Searching among crystals that contain tungsten for a set value of minimum direct gap

Among 10 crystals that contain tungsten, which one has a minimum direct gap of 1.74 eV? The tolerance is 0.04 eV. Candidates are calculated one after another with PW91 in GPAW 26.7.0. Structural relaxation was done separately, using rev-vdW-DF2.

Below, the candidates are listed with their known mean atomic mass.

```
candidate	mean atomic mass (u)
WTeS (P-3m1)	114.5
WMoTe3S (P3m1)	115.8
WSeS (P-3m1)	98.3
WMoTe4 (P-6m2)	131.7
W2Mo2Te7Se (P3m1)	127.6
W3MoTe4Se4 (P3m1)	122.8
WMoTe2Se2 (P3m1)	115.5
WMoTe3Se (C2/m)	123.6
WS2 (P6_3/mmc)	82.7
W3MoTe3Se5 (P3m1)	118.8
```

The choice of candidates follows a trend seen in earlier results for crystals that contain tungsten. In these, a higher mean atomic mass usually comes with a smaller minimum direct gap.

The calculation for WMoTe3Se comes first. It yields 0.97 eV. The value is below the target. The next candidate needs a lower mean atomic mass. WSeS has 98.3 u and gives 1.73 eV. This crystal meets the requirement. The search ends after two runs.